Target: a Fermi velocity of 3.144 ×10⁵ m/s for Fe2CoPd (P4/mmm), give or take 0.010 ×10⁵ m/s. The setting to find is the biaxial strain in the (001) plane. Calculations are done with vdW-DF-cx in VASP 6.6.1. All structures were first relaxed with PBE. The calculations here then started from them. The available settings are -4.5, -3, -1.5 and 0 %. There are no runs at any other setting.

The first calculation, at -3 %, yields 3.023 ×10⁵ m/s. That is too low, and one run does not tell us which way to go. So a second run at -4.5 %: it gives 3.019 ×10⁵ m/s. Moving that way made it worse, so -1.5 % next, on the other side. Result: 3.145 ×10⁵ m/s. That is within the tolerance, so the search stops here.